# Sr3AlAs3 (Cmce): setting the density by means of strain along [100] under uniaxial stress

The question addressed here is which strain along [100] under uniaxial stress gives Sr3AlAs3 (Cmce) a density of 4.389 g/cm³, with a tolerance of 0.005 g/cm³. The answer is obtained from PET-OMAD-S calculations in UPET. Calculations are available only at the following settings: -4.5, -3, -1.5 and 0 %.

A first calculation is carried out at −3 %. It gives 4.426 g/cm³.

The present value is too high. As stretching a crystal usually lowers its density, the appropriate next setting is 0 %. The calculation at this setting gives 4.356 g/cm³.

The straight line through the two latest results crosses the target at about −1.4 %. Accordingly, the next run is made at −1.5 %, the closest available setting. It gives 4.391 g/cm³.

As this lies within the tolerance, the search terminates here.